## A worked search: shear modulus across crystals that contain potassium

Which of 11 crystals that contain potassium has a shear modulus of 39.21 GPa, to within 4.00 GPa? We calculate the shear modulus for one candidate at a time, using PET-OMat-S in UPET 0.3.1.

Here is the volume per atom of each candidate, as found in earlier calculations.

| candidate | structure | volume per atom (Å³) |
|---|---|---|
| K2TaSbO6 | P4/mmm | 13.0 |
| KTlO2 | Fd-3m | 28.9 |
| KCuH3 | cubic perovskite | 10.3 |
| K2NiAs2 | Cmcm | 27.2 |
| K2BiSbTe4 | C2/m | 37.3 |
| KAsS2 | R-3m | 23.5 |
| KAlO2 | Fd-3m | 16.4 |
| K5Sr2Bi3 | I4/mmm | 45.4 |
| KScGa8 | C2/m | 20.7 |
| K2TiWO6 | P4/mmm | 12.6 |
| K6NbSbSe8 | R3 | 34.0 |

Among crystals that contain potassium, a larger volume per atom has mostly gone with a lower shear modulus in earlier results, and this helps us decide what to try next.

We start with K2TaSbO6, whose shear modulus comes out as 115.85 GPa. We are above the target, so we go to K6NbSbSe8, whose volume per atom is larger at 34.0 Å³. This gives 7.40 GPa. If we draw a straight line through the last two results, the target falls at a volume per atom of roughly 27.8 Å³. The closest remaining candidate is K2NiAs2 (27.2 Å³), which gives 12.09 GPa. We are below the target, so we go to KScGa8, whose volume per atom is smaller at 20.7 Å³. This gives 19.35 GPa. The result is below the target, so the next candidate should have a smaller volume per atom. We choose KAlO2, with 16.4 Å³, and get 38.01 GPa. The result is near enough to 39.21 GPa, and this crystal is the one we wanted.